Finding a crystal with a chosen longitudinal speed of sound among crystals of two elements

The longitudinal speed of sound should be 3.4 km/s, within 0.2 km/s. Candidates: 13 crystals of two elements, calculated in turn with PBE in VASP. The table lists the volume per atom of each candidate, taken from earlier calculations.

| candidate | structure | volume per atom (Å³) |
|---|---|---|
| Ni3Pt | Cu3Au type | 12.2 |
| TbO | rock salt | 14.5 |
| Mg7Ta | Fm-3m | 21.1 |
| Be2C | antifluorite | 6.8 |
| SiO2 | Pna2_1 | 15.6 |
| WO3 | P6/mmm | 15.4 |
| SnO | rock salt | 16.8 |
| SnO2 | Pa-3 | 11.5 |
| ZnS | P6_3mc | 20.2 |
| YPb3 | Cu3Au type | 29.4 |
| ZnTe | rock salt | 24.0 |
| TiAl | P4/mmm | 16.2 |
| Ge3As4 | P-43m | 24.0 |

Earlier results for crystals of two elements show that those with a larger volume per atom mostly have a lower longitudinal speed of sound. This guides the choice of the next candidate. The first candidate is WO3. Its longitudinal speed of sound comes out as 7.2 km/s. Above target. Next is ZnTe, with a larger volume per atom of 24.0 Å³: 3.5 km/s. This crystal meets the target within the tolerance. The search stops here.